Identifying a crystal with a specified entropy at 298 K among crystals of space group P-4m2

Which of 11 crystals of space group P-4m2 has an entropy at 298 K of 41.96 J/(K·mol of atoms), to within 0.90 J/(K·mol of atoms)? To answer this, candidates are calculated one after another with PET-OMAD-S, using UPET 0.3.1.

The table below gives the known mean atomic mass for every candidate.

| candidate | mean atomic mass (u) |
|---|---|
| Cu2IBr | 83.5 |
| TaSiC2 | 58.3 |
| Ga4AsP3 | 55.8 |
| AlGa3P4 | 45.0 |
| GaIn3N4 | 58.8 |
| GaAl3As4 | 56.3 |
| ZnCd3Te4 | 114.1 |
| Si7Sn | 39.4 |
| Mg2AgAuSb2 | 99.5 |
| AlGa2InAs4 | 72.6 |
| Si3Ge | 39.2 |

For crystals of space group P-4m2, a higher mean atomic mass has mostly been accompanied by a higher entropy at 298 K in earlier results. This relation is used to direct the search.

The first candidate is Si7Sn, whose entropy at 298 K comes out as 23.32 J/(K·mol of atoms).

Because the result is too low, a candidate with a higher mean atomic mass followed, namely Cu2IBr with 83.5 u. The calculated value is 44.55 J/(K·mol of atoms).

A straight line through the last two results places the target at a mean atomic mass of about 78.1 u. Of the remaining candidates, AlGa2InAs4 comes nearest, at 72.6 u, and it gave 34.08 J/(K·mol of atoms).

The search now ends without a result. According to the results so far and the rule that directed the search, a mean atomic mass between 72.6 u and 83.5 u would be needed. None of the candidates not yet tried has a value in that range. The closest result belongs to Cu2IBr, with 44.55 J/(K·mol of atoms).